Finding the biaxial strain in the (001) plane at which Zr3N2O3 (Cmc2_1) reaches a set mean nearest-neighbour distance

Target: a mean nearest-neighbour distance of 2.083 Å for Zr3N2O3 (Cmc2_1), with a tolerance of 0.001 Å. The setting to vary is the biaxial strain in the (001) plane, and the calculations use PBEsol in SIESTA. Only the settings 0, +0.75, +1.5 and +2.25 % are available, so the search is limited to these values.

Run one is at 0 %. It gives 2.076 Å. The value so far is too low. Since stretching a crystal usually moves its atoms apart, we move to +1.5 %, which gives 2.092 Å. A linear estimate based on the last two runs gives +0.66 %. Next is +0.75 %, the closest available setting, with a result of 2.083 Å. This meets the target of 2.083 Å within the tolerance. The search is complete.